Calculations with Tersoff in LAMMPS are used to find the biaxial strain in the (100) plane that brings the maximum zone-centre phonon frequency without LO shift of Si3Ge (P-4m2) to 511.64 cm⁻¹ within 1.00 cm⁻¹. Only the following settings can be evaluated: -1, 0, +1 and +2 %.

A first calculation at +2 % yields 505.51 cm⁻¹.
The opening run was placed at the end of the range and returned a value below the target. This leaves candidate settings on one side only. The run at 0 % follows and yields 517.97 cm⁻¹.
A straight line through the last two runs reaches the target at about +1.0 %. The nearest available setting is +1 %, which gives 511.74 cm⁻¹.
This is within the tolerance of the target, and the search ends.